This search looked among 9 crystals of space group R3m for one with a formation energy of -1.343 eV/atom, within 0.030 eV/atom, calculating one candidate after another with rVV10 in Quantum ESPRESSO 7.5.

Earlier calculations had already given the volume per atom of every candidate. These values are listed below.

| candidate | volume per atom (Å³) |
|---|---|
| SiPbP2 | 26.7 |
| SiPbBi2 | 34.7 |
| Si7Ge2C5 | 14.0 |
| SnBiSbS4 | 25.8 |
| SiPbAs2 | 29.8 |
| GeSb2Te2Se2 | 29.7 |
| WTe2 | 26.6 |
| SiPbSb2 | 36.0 |
| BN | 9.1 |

Earlier results for crystals of space group R3m showed that those with a larger volume per atom mostly had a higher formation energy. This guided the choice of candidates. For Si7Ge2C5, the first candidate, the formation energy came out as 0.088 eV/atom. Too high, so the search moved to a smaller volume per atom, choosing BN at 9.1 Å³. It gave -1.336 eV/atom. Its result matched -1.343 eV/atom within the tolerance, which made it the crystal looked for.